The aim is to find the share of Hf replaced by Zr giving Hf3N2 (R-3m) a density of 8.9 g/cm³, accurate to 0.3 g/cm³. Each run is an r2SCAN calculation in VASP 6.6.1. We can run calculations at 0, 16.7, 66.7, 83.3 and 100 % and at no other settings.

The search begins with a run at 16.7 %, giving 12.4 g/cm³. Too high, then, and with one run there is no telling which direction helps. A run at 83.3 % follows and yields 7.9 g/cm³. Drawing a straight line through the last two results puts the target at roughly 68 %. We therefore run at 66.7 %, the closest setting available, and get 9.0 g/cm³. The result lies within the tolerance, which ends the search after three runs.